The question here is which of 10 crystals of space group R3m reaches an elastic constant C11 of 103.09 GPa, within 8.00 GPa. Candidates are calculated one after the other with SevenNet-l3i5, using SevenNet.

The table below lists the mean nearest-neighbour distance of each candidate, taken from earlier calculations.

| candidate | mean nearest-neighbour distance (Å) |
|---|---|
| B5As4P | 2.0503 |
| Zn4HgTe2Se3 | 2.5569 |
| Be2Cd3Te5 | 2.6558 |
| InAg3Au | 2.9282 |
| CaMg2HgS4 | 2.7032 |
| Zn7Se5S2 | 2.4328 |
| ZrNbSiC | 2.3654 |
| InBN2 | 1.7062 |
| Al5As2P3 | 2.3958 |
| Ga2CO | 1.9766 |

Among crystals of space group R3m, earlier results suggest that the elastic constant C11 mostly falls as the mean nearest-neighbour distance rises. The search uses this to choose the next candidate.

For the first candidate, InAg3Au, the calculation gives 86.09 GPa. Too low, so the next choice is CaMg2HgS4, whose mean nearest-neighbour distance is smaller (2.7032 Å). The result is 104.67 GPa. This crystal meets the target of 103.09 GPa, which ends the search.